## Screening crystals that contain sodium by electronic permittivity

To find a crystal with an electronic permittivity of 2.26 (within 0.10) among 11 crystals that contain sodium, I ran r2SCAN calculations in the unnamed code, one candidate after another.

For each candidate, the minimum direct gap is known from earlier work, and I've listed it below.

| candidate | structure | minimum direct gap (eV) |
|---|---|---|
| Na2PtO2 | Immm | 2.3 |
| K2Na3Br5 | I4/mmm | 4.8 |
| K2Na3I5 | I4/mmm | 4.3 |
| NaMgAs | P4/nmm | 1.7 |
| NaTaO3 | R3c | 3.4 |
| ThNa2F6 | P-62m | 7.4 |
| NaInS2 | Pna2_1 | 2.6 |
| PaNa3F8 | I4/mmm | 5.0 |
| NaGaS2 | I-42d | 3.3 |
| Na3Y2ScO6 | C2/m | 5.0 |
| Na3SbSe4 | I-43m | 1.4 |

For crystals that contain sodium, previous results suggest that where the minimum direct gap is larger, the electronic permittivity is mostly lower. I let that guide the search. First up was Na3Y2ScO6, at 3.42. Being above the target, this pointed towards a larger minimum direct gap, so I took ThNa2F6 next, with a minimum direct gap of 7.4 eV, and got 2.29. This crystal fits the target, so no further candidates needed checking.